For NiSi (Pnma), the pressure is sought at which the volume per atom equals 11.54 Å³ to within 0.03 Å³. The volume per atom is calculated with PBEsol using SIESTA 5.4.2. It should be recorded that runs were possible at 0, 2.5, 5 and 10 GPa and at no other settings.

Starting at 0 GPa, the calculation yielded 11.85 Å³.

The present result is too high, and because pressure lowers the volume per atom, the appropriate side of the range is clear. The next run, at 5 GPa, returned 11.53 Å³.

This result falls within the accepted tolerance around the target of 11.54 Å³. No further setting was tested.